Using the biaxial strain in the (001) plane to reach a given mean nearest-neighbour distance for YScGaN3 (Imm2)

The task is to find the biaxial strain in the (001) plane at which YScGaN3 (Imm2) has a mean nearest-neighbour distance of 2.2193 Å, within 0.0030 Å. The calculations are carried out with PBEsol in VASP. The set of available settings is limited to -3, -1.5, 0, +1.5 and +3 %.

At 0 %, the first calculation gives 2.1928 Å.

The value so far is too low. Since stretching a crystal usually moves its atoms apart, the next setting should be +1.5 %, which gives 2.2059 Å.

From a straight line through the two most recent points, the target lies near +3.0 %. At +3 %, the nearest available setting, the result is 2.2198 Å.

This is within the tolerance, so the search stops here.